**Control of the shortest interatomic distance of WSe2 (2H-MoS2 type) by way of the pressure**

The task is to determine the pressure that brings the shortest interatomic distance of WSe2 (2H-MoS2 type) to 2.493 Å ± 0.004 Å, by calculations with PBEsol in the unnamed code. The accessible settings are limited to -2, -1, 0, 3, 7, 15, 30, 50 and 75 GPa.

At 0 GPa, the starting point, the result is 2.511 Å.

The current result is too high, and pressure usually brings the atoms closer together. This points to 30 GPa as the next setting. The run there gives 2.442 Å.

A straight line through the last two runs reaches the target at about 7.8 GPa. The nearest available setting is 7 GPa, which gives 2.490 Å.

The target was 2.493 Å. This result is within the tolerance, so no further run is needed.

The runs described above are listed below in the order in which they were made.

```
pressure (GPa)  shortest distance (Å)
0                               2.511
30                              2.442
7                               2.490
```